The target is a density of 5.644 g/cm³, within 0.200 g/cm³, among 12 crystals of space group R-3m. Each candidate is calculated separately with r2SCAN+rVV10 in VASP 6.6.1. The table lists the known mean atomic mass of every candidate.

\begin{tabular}{lr}
\hline
candidate & mean atomic mass (u) \\
\hline
SrSiH6 & 15 \\
B & 11 \\
BePb2P2 & 97 \\
Bi & 209 \\
As & 75 \\
Mg2GeSe3 & 60 \\
SiF & 24 \\
SrSiI6 & 110 \\
Cs2RbCl3 & 76 \\
LaAgS2 & 78 \\
ScAlH6 & 10 \\
Sb & 122 \\
\hline
\end{tabular}

For crystals of space group R-3m, earlier results link a higher mean atomic mass to a higher density in most cases, which guides the choice of candidate.

The first candidate is SiF, with a density of 3.393 g/cm³. That is too low, so a crystal with a higher mean atomic mass comes next: LaAgS2, with 78 u. It gives 5.652 g/cm³. This is the crystal that was looked for, and the search ends.